Which of 14 crystals that contain mercury has a formation energy of -0.547 eV/atom, within 0.080 eV/atom? This was determined by calculating the formation energy of one candidate at a time in SevenNet 0.13.0 with SevenNet-l3i5.

Values of mean nearest-neighbour distance known from earlier calculations are listed below for each candidate:

| candidate | mean nearest-neighbour distance (Å) |
|---|---|
| Cd3HgTe2S2 (Cm) | 2.657 |
| CaMg2HgO4 (R3m) | 2.247 |
| Ta6HgSn (Pm-3) | 2.727 |
| HgCdTe2 (R3m) | 2.874 |
| MgHgGeSnO6 (R3) | 2.006 |
| Mg6CdHgF16 (C2/m) | 2.034 |
| Cd3HgS4 (Cm) | 2.575 |
| Mg2Zn2HgTe5 (R3m) | 2.758 |
| HgGeO3 (R32) | 2.016 |
| Hg4TeS3 (I-42m) | 2.631 |
| Cu2HgSiS4 (Pmn2_1) | 2.253 |
| CdHg4Se5 (Imm2) | 2.707 |
| Cu2HgSiTeSeS2 (Cm) | 2.332 |
| Hg4TeSe3 (Cmmm) | 2.920 |

Among crystals that contain mercury, mean nearest-neighbour distance and formation energy mostly rise together according to earlier results. This trend was used to pick the next candidate.

A first calculation for CaMg2HgO4 yields -2.049 eV/atom. This is too low, so a crystal with a larger mean nearest-neighbour distance is taken next: Mg2Zn2HgTe5, with a mean nearest-neighbour distance of 2.758 Å. It gives -0.562 eV/atom. The result lies within tolerance, so this is the crystal being searched for.